For 13 crystals of space group R3m, the question is which one reaches a longitudinal speed of sound of 3.730 km/s within 0.100 km/s. One candidate after another is calculated with PET-MAD-S 1.6, using UPET 0.3.1.

The following table lists the mean nearest-neighbour distance of each candidate, known from earlier calculations.

\begin{tabular}{lr}
\hline
candidate & mean nearest-neighbour distance (Å) \\
\hline
Ga4SbAs2P & 2.44 \\
InBBiAs & 2.29 \\
ScInN2 & 2.12 \\
TiMoSiC & 2.24 \\
Al2Ga2Sb3As & 2.58 \\
Mg5TeS4 & 2.48 \\
Zn3Cd2SeS4 & 2.41 \\
GaInBiAs & 2.58 \\
MoSiC2 & 1.92 \\
Ga3In2Sb5 & 2.70 \\
Mg5Te4S & 2.69 \\
CuGeAsSe & 2.37 \\
CdPbTeSe & 2.99 \\
\hline
\end{tabular}

Guided by earlier results for crystals of space group R3m, in which a larger mean nearest-neighbour distance mostly came with a lower longitudinal speed of sound, the search picks its candidates accordingly.

For the first candidate, Mg5TeS4, the longitudinal speed of sound comes out as 5.540 km/s. Since the result exceeds the target, the next candidate is Ga3In2Sb5, with a larger mean nearest-neighbour distance of 2.70 Å. Its result is 3.755 km/s. That crystal meets the target of 3.730 km/s, and the search stops here.